For GaInAs2 (P-4m2), which biaxial strain in the (001) plane gives a maximum zone-centre phonon frequency without LO shift of 217.1 cm⁻¹, within 0.7 cm⁻¹? I find out by running PBE calculations in VASP 6.6.1. Keep in mind that the calculations cover just -1.5, -0.75, 0, +0.75 and +1.5 %. Values in between were not computed.

The first calculation is at -0.75 %. It gives 227.5 cm⁻¹.

This is too high, and one run does not tell me which way to go. So I make a second run at -1.5 %, which gives 230.9 cm⁻¹.

By a straight line through the two most recent points, the target lies at about +1.54 %. At +1.5 %, the closest setting I can use, I get 217.5 cm⁻¹.

This meets the target of 217.1 cm⁻¹ within the tolerance, and the search stops.